Target for MoSe2 (P6_3/mmc): strain normal to the plane of 0.790 %, tolerance 0.080 %. The setting varied is biaxial strain in the (0001) plane. Calculations use PET-OMat-S+D3(BJ) in UPET. The grid of settings is fixed at -1.5, -0.75, +0.75 and +1.5 %, so every run has to use one of these.

First run at +1.5 % gives -0.780 %. As a crystal that is stretched in a plane usually gets thinner across it, a value that is too low calls for a step toward -0.75 %. That run gives 0.412 %.

The last two runs put the target at about -1.46 % on a straight line. The closest setting, -1.5 %, gives 0.814 %. This result is close enough to 0.790 %, and the search ends.